# Which of the sheets that contain tellurium has the electron affinity I was after

Here the goal is an electron affinity of 3.470 eV, to within 0.040 eV, among 10 sheets that contain tellurium. I did the calculations one by one with HSE06@PBE in GPAW. The structures were relaxed beforehand with rev-vdW-DF2, not with the method used for these values. From earlier calculations I already had the band gap of each candidate:

| candidate | form | band gap (eV) |
|---|---|---|
| Ge2Bi3SbTe8 | single layer | 1.34 |
| Ge4TeSe3 | single layer | 1.32 |
| GeSnSb4Te8 | single layer | 0.87 |
| GeSnBi4Te8 | single layer | 1.04 |
| WTe2 | parallel, Te over Te | 1.45 |
| CdPTe3 | single layer | 1.41 |
| Sn2BiSb3Te8 | 2 layers | 0.60 |
| GeTe | single layer | 0.49 |
| Sn2TeSe | single layer | 0.99 |
| GaTe | single layer | 2.07 |

Among sheets that contain tellurium, a larger band gap has mostly gone with a smaller electron affinity in earlier results. I relied on that when picking candidates. The first run, on GeTe, gives 4.402 eV. This is too high, so a crystal with a larger band gap is next: WTe2, with 1.45 eV. It gives 3.231 eV. A linear estimate from the last two results gives a band gap of roughly 1.25 eV, so I went with Ge4TeSe3 (1.32 eV), the closest left, and got 3.252 eV. To bring the value up, GeSnBi4Te8 is chosen for its smaller band gap (1.04 eV). Result: 4.081 eV. So the search ends without a result this time. Given what I've computed and the rule I followed, a band gap between 1.04 eV and 1.32 eV is what I'd need, but there's no untried candidate left in that range. The value that came closest was that of Ge4TeSe3, 3.252 eV, and that was after four runs.